The question is which of 13 point defects in crystals that contain nitrogen has a change in volume per atom of 14.56 %, within 0.20 %. We calculate the change in volume per atom with LDA in SIESTA 5.4.2, one candidate at a time. Each candidate's distance to the site's neighbours is already known from earlier calculations, and the table shows them.

| candidate | crystal structure | defect | mean distance to neighbours (Å) |
|---|---|---|---|
| HfTi5N6 | P2/m | 20% W | 2.13 |
| Ta2NbN3 | P-62c | 25% V | 2.10 |
| Al2InN3 | Cmc2_1 | 8.33% O | 1.99 |
| Y2Sc3N5 | Immm | 20% C | 2.34 |
| Zr2N | rutile | 12.5% O | 2.25 |
| Sc3Al2N5 | R-3m | 20% O | 2.20 |
| ZnSiN2 | R3m | 14.3% B | 1.44 |
| InN | zinc blende | Cd-doped, cell of 32 atoms | 2.21 |
| Zr2AlN | P6_3/mmc | 25% O | 2.28 |
| Ti3Nb2N5 | I4/mmm | 20% P | 2.48 |
| TaNb4N5 | Amm2 | 20% C | 2.21 |
| ZrN | rock salt | 12.5% V | 2.21 |
| BN | Fmm2 | O-doped, cell of 24 atoms | 1.48 |

For point defects in crystals that contain nitrogen, the distance to the site's neighbours and the change in volume per atom have mostly risen together in earlier results: a larger distance to the site's neighbours, a larger change in volume per atom. That tells us where to look next.

1. For the first run we take Ta2NbN3 with 25% V and get −2.92 %.
2. Too low. We go to a larger distance to the site's neighbours and take Ti3Nb2N5 with 20% P, whose distance to the site's neighbours is 2.48 Å. That gives 14.67 %.

The result for Ti3Nb2N5 with 20% P is 14.67 %, which meets the target after two runs altogether.